## Finding a crystal with a target elastic constant C44 among crystals of space group P4/nmm

Out of 14 crystals of space group P4/nmm, which one has an elastic constant C44 of 44.5 GPa, to within 4.0 GPa? I calculated the candidates one by one with SevenNet-0 in SevenNet.

Earlier calculations give the volume per atom for every candidate, listed below.

| candidate | volume per atom (Å³) |
|---|---|
| LaHS | 18.350 |
| CaTiBePb2 | 23.259 |
| LaCrPO | 17.169 |
| La2PN | 23.806 |
| CoNiPt | 12.562 |
| ZrHfN2 | 12.001 |
| NdHS | 17.367 |
| MgHgBi | 26.578 |
| MgInBi | 29.750 |
| PrAl2Ag2 | 20.963 |
| YScN2 | 13.269 |
| CaTi2Sn2 | 25.110 |
| ScInN2 | 12.222 |
| ThSbS | 25.674 |

Earlier results for crystals of space group P4/nmm suggest that a larger volume per atom usually goes with a lower elastic constant C44, and we use that to guide the choice. For the first calculation I took CaTi2Sn2. The result is 14.5 GPa. This is too low. Going to a smaller volume per atom leads to PrAl2Ag2, at 20.963 Å³, which gives 21.9 GPa. That is too low, so the next candidate should have a smaller volume per atom: NdHS, with 17.367 Å³. It gives 47.0 GPa. This crystal matches the target within tolerance, which ends the search.